At which biaxial strain in the (001) plane does the volume per atom of NdS (rock salt) reach 24.8 Å³, within 0.1 Å³? Calculations with PBE in VASP 6.6.1 answer this. The settings open to calculation are -2, -1, 0, +1 and +2 %, and no others.

First run at −1 %: 23.7 Å³. So far the result is too low, and because stretching a crystal usually gives it more volume, the search moves to +1 %: 24.6 Å³.

The step moved toward the target but fell short. At +2 % the result is 25.1 Å³. The search ends without a match. The results for +1 % and +2 %, which are neighbours, bracket 24.8 Å³, yet both fall outside the tolerance. The closest is +1 % at 24.6 Å³, and linear interpolation puts the target near +1.4 %.